The question is which of 12 crystals that contain potassium has a formation energy of -1.79 eV/atom, within 0.09 eV/atom. The formation energy is calculated for one candidate at a time with PBE in Quantum ESPRESSO.

The volume per atom of each candidate is known from earlier calculations and is listed below.

```
candidate	structure	volume per atom (Å³)
KLaTeS	R3m	34.128
KSrN	P4_2/mmc	27.221
KInF4	I4/mcm	15.089
K2NiF6	Fm-3m	15.782
RbKHfCl6	F-43m	30.754
K2CO3	C2/c	16.355
KTlBr2	P-3m1	38.177
K2AuBi	Cmcm	36.904
KTlCl2	P-3m1	33.477
KLiTa2O6	R3	12.811
K2ZrAl2O6	R-3m	16.007
KNb2BiO6	P4/mmm	13.360
```

Among crystals that contain potassium, the volume per atom and the formation energy have mostly risen together in earlier results: where the volume per atom is larger, the formation energy is usually higher. The search uses this as a guide. Starting with K2ZrAl2O6, the formation energy is -2.55 eV/atom. Below target. The next choice is KSrN, with a larger volume per atom of 27.221 Å³, giving 0.33 eV/atom. The last two results, on a straight line, call for a volume per atom near 18.966 Å³. K2CO3 comes closest with 16.355 Å³ and gives -1.80 eV/atom. So this is the crystal that fits the target of -1.79 eV/atom. The search ends after three runs.